Target effective hole mass: 0.512 mₑ, within 0.030 mₑ. Candidates: 12 crystals that contain nitrogen. Calculated one by one, r2SCAN, VASP.

Minimum direct gap of the candidates, from earlier calculations:

| candidate | structure | minimum direct gap (eV) |
|---|---|---|
| Y3Sc2GaN6 | P2/m | 0.81 |
| YScIn2N4 | Cm | 1.72 |
| YSc6GaN8 | C2 | 0.73 |
| ScAl3Ga4N8 | Pm | 3.20 |
| YAl5N6 | P-3m1 | 1.60 |
| Ga5InN6 | R3 | 1.75 |
| Ca3BBr3N2 | R32 | 3.81 |
| ZnInSiN3 | Cc | 2.33 |
| GaAl3N4 | Cc | 3.86 |
| AlB4N5 | R3m | 4.67 |
| Cd4Si3GeN8 | P1 | 2.30 |
| Si2GeN4 | R3m | 3.22 |

We pick using a trend seen before in crystals that contain nitrogen. Those with a larger minimum direct gap mostly have a larger effective hole mass. The trend is not assumed beyond crystals that contain nitrogen.

Run 1 is AlB4N5. Its effective hole mass comes out at 0.931 mₑ.

Too high. Next comes GaAl3N4, whose minimum direct gap is smaller at 3.86 eV. Its result is 0.614 mₑ.

Linear estimate for minimum direct gap: 3.60 eV. Ca3BBr3N2 is closest among those left, with 3.81 eV. Value 3.077 mₑ.

Ca3BBr3N2 moved away from the target, against the rule of thumb. So minimum direct gap is not all that counts. Search continues. Over target, so smaller minimum direct gap next. Candidate YSc6GaN8, minimum direct gap 0.73 eV. Result: 0.381 mₑ.

From the last two results, a straight line points to a minimum direct gap of about 0.88 eV. Ran Y3Sc2GaN6 (0.81 eV): 0.429 mₑ.

Under target, so larger minimum direct gap next. Candidate YAl5N6, minimum direct gap 1.60 eV. Result: 0.492 mₑ.

The crystal we looked for is found. The search ends.